**Tuning the band gap of GeSn3O8 (C2/m) by strain along [010] under uniaxial stress**

Goal: find the strain along [010] under uniaxial stress at which the band gap of GeSn3O8 (C2/m) reaches 1.09 eV, within 0.01 eV. Calculated with PBEsol in Quantum ESPRESSO. The available settings are -2.4, -1.6, -0.8 and 0 %. Nothing in between can be run.

Initial setting 0 %. Got 0.89 eV. Too low at the first run, which sat at the edge of the settings. So we can only go one way. The next run uses -0.8 %. Result: 0.96 eV.

From a straight line through the last two results: about -2.29 %. Nearest setting, -2.4 %, gives 1.08 eV. This meets the target of 1.09 eV. Done after three runs.